Here the task is to tune the strain along [110] under uniaxial stress until the volume per atom of MoB (I4_1/amd) is 10.292 Å³, within 0.009 Å³. The runs are done with PBEsol in VASP 6.6.1. In this exercise, calculations are limited to -1, 0, +1 and +2 %.

Starting at 0 %, we obtain 10.175 Å³.

So far the value is too low. Since stretching a crystal usually gives it more volume, the next run uses +2 %, which gives 10.296 Å³.

We are within the tolerance now, so the search stops here after two runs.

By interpolation, the setting for exactly 10.292 Å³ is about +1.93 %.